For Ge2SeS (single layer), find the biaxial strain in its plane that gives a band gap of 1.262 eV, to within 0.008 eV. You compute each setting with rev-vdW-DF2 in VASP 6.6.1. Only the settings 0, +0.5, +1 and +2 % are available for runs.

You start at +0.5 % and obtain 1.338 eV.

Too high, and with only one point you cannot tell the direction. The next run, at +1 %, gives 1.369 eV.

The direction was wrong. A run at 0 %, on the opposite side, gives 1.260 eV.

This lies within the tolerance, so the search stops.

All runs from the steps above appear in the next table, in the order in which they were made.

```
strain (%),band gap (eV)
0.5,1.338
1,1.369
0,1.260
```